At what pressure does the lattice parameter c of ZrAl3 (I4/mmm) come to 16.8326 Å, within 0.0200 Å? Calculations with r2SCAN in GPAW 26.7.0 will settle this. We should keep in mind that runs can only be made at the following settings: 0, 2, 4, 6 and 8 GPa.

A first run at 0 GPa yields 17.2298 Å. The value so far is too high. Since pressure usually shortens the lattice parameters, the next setting should lie on the side this indicates, and so we take 4 GPa, which gives 17.0199 Å. A straight line through the last two runs reaches the target at about 7.6 GPa. The nearest available setting is 8 GPa, and it gives 16.8371 Å. This result is within the tolerance, so the search is finished.

The following table gathers the runs from the preceding steps, kept in their original order.

```
pressure (GPa)    c (Å)
0               17.2298
4               17.0199
8               16.8371
```